At which biaxial strain in the (010) plane does the minimum direct gap of SiGeSn2O8 (Cmm2) reach 1.93 eV, within 0.04 eV? Calculations with PBEsol in GPAW answer this. We are restricted to runs at -3.6, -2.4, -1.2 and 0 %.

Starting at 0 %, we obtain 1.44 eV. Next comes -2.4 %, which gives 1.92 eV. It is chosen because the first run, made at the extreme setting, gave a value that was too low, so only settings on the opposite side are left to try. So -2.4 % is the setting we were looking for: it gives 1.92 eV, which meets the target, and it took two runs to get there.